### Finding the biaxial strain in the (001) plane that gives ZrNbP (Pnma) a chosen density

The biaxial strain in the (001) plane is varied until the density of ZrNbP (Pnma), calculated with PBEsol in GPAW 26.7.0, lies within 0.02 g/cm³ of 7.10 g/cm³. The choice is limited to -2.4, -1.2, 0, +1.2 and +2.4 %, since runs are possible only there.

The first result, at −2.4 %, is 7.41 g/cm³. The value so far is too high. Since stretching a crystal usually lowers its density, the next setting is −1.2 %, which gives 7.29 g/cm³.

By a straight line through the last two points the target lies at about +0.7 %. The run at +1.2 %, nearest to it, gives 7.05 g/cm³. The runs at −1.2 % and +1.2 % lie on either side of the target. At 0 %, between them, the value is 7.17 g/cm³. The neighbouring settings 0 % and +1.2 % bracket the target of 7.10 g/cm³, but neither result lies within the tolerance. The closest is +1.2 %, with 7.05 g/cm³. A straight line between the two results reaches the target at about +0.7 %.